Density of Si2Ge4SnPb (I-4) as a function of biaxial strain in the (001) plane

Calculations with PBE in GPAW are used to determine the biaxial strain in the (001) plane at which Si2Ge4SnPb (I-4) has a density of 5.271 g/cm³, within 0.010 g/cm³. Runs can be carried out at -2, -1, 0, +1 and +2 %, and at no other settings.

Starting at 0 %, the calculation returns 5.333 g/cm³. As the result is too high and stretching a crystal usually lowers its density, the search moves to +2 %. That run gives 5.212 g/cm³.

From a straight line through the latest two points, the target is expected at about +1.0 %. The next run therefore uses +1 %, the closest available setting, and yields 5.272 g/cm³. In total three runs were needed, as this result falls within the tolerance.